**Crystals that contain nitrogen screened for a target effective hole mass**

Which of 11 crystals that contain nitrogen has an effective hole mass of 1.15 mₑ, within 0.04 mₑ? We calculate the effective hole mass for one candidate at a time. Each run uses PBE in ABINIT. For each candidate, the band gap is already known from previous calculations. The table collects them.

```
candidate           band gap (eV)
CaMgZnN2 (P2/c)               1.3
Ga2B3P2N3 (Cm)                1.1
Sc5Al3N8 (P3m1)               3.0
InBN2 (P3m1)                  0.8
YScAlGaN4 (P2/m)              0.7
YGaIn2N4 (Cm)                 0.4
Ba2Zr2N3F3 (P-4m2)            1.8
CaCN2 (R-3m)                  3.6
Al2GaP2N (I-4m2)              0.4
Ga6P5N (C222)                 0.8
YAlInN3 (Cm)                  1.3
```

Earlier results for crystals that contain nitrogen show a trend. Those with a larger band gap mostly have a larger effective hole mass. We use this to choose the next candidate.

The first calculation is for Ga2B3P2N3. It gives 0.37 mₑ.

The last result is too low. We therefore try CaMgZnN2, whose band gap of 1.3 eV is larger. This gives 0.41 mₑ.

Too low. We move to a larger band gap and choose Ba2Zr2N3F3 (1.8 eV). The result is 1.14 mₑ.

The result is close enough to the target. This crystal is the answer.